I want to know at what biaxial strain in the (10-10) plane the maximum zone-centre phonon frequency without LO shift of Ga2O3 (R-3c) comes to 738.1 cm⁻¹, within 3.0 cm⁻¹, and I determine this from r2SCAN calculations run in the unnamed plane-wave code. My runs are limited to -3.6, -2.4, -1.2 and 0 %.

The first run, at 0 %, gives 699.7 cm⁻¹.
I began at one end of the available settings. The value was too low, so the only settings left to try were on one side, and I continued with -1.2 %. It gave 717.2 cm⁻¹.
From the last two runs, a linear estimate points to about -2.6 %, so I chose -2.4 % as the nearest available setting. It gives 738.2 cm⁻¹.
The result is within tolerance of the target, so no further runs are needed. Total: three runs.